Among 12 crystals that contain lead, one with a minimum direct gap of 2.0 eV within 0.1 eV is sought. HSE06 calculations in VASP, one candidate at a time. Structures were relaxed beforehand with rev-vdW-DF2. Candidates and their known mean atomic mass:

```
candidate   structure  mean atomic mass (u)
Sn2PbO3        P4/nmm                  82.1
PbSb2Te2S2        R3m                 110.0
ZnPbSe2         P-6m2                 107.6
PbSb2Te4         R-3m                 137.3
SnPbTeS          Amm2                 121.4
SnPbSeS          Amm2                 109.2
TaPb3PO8          R3m                  74.0
Sc2Pb2Se5       P-3m1                  99.9
Pb8Se5S3           Pm                 134.3
SnPb3O4            Pm                 100.5
TaInPb2O6        Pmm2                  80.6
PbTiO3           P4mm                  60.6
```

In earlier results for crystals that contain lead, mean atomic masses and minimum direct gaps mostly move in opposite directions: a higher mean atomic mass usually means a smaller minimum direct gap. This guides the choice. The first candidate, Sc2Pb2Se5, gives 1.5 eV. Since the target is undershot, the next candidate is Sn2PbO3, whose mean atomic mass is lower at 82.1 u, and it returns 2.0 eV. Match found after two runs: this crystal meets 2.0 eV within tolerance.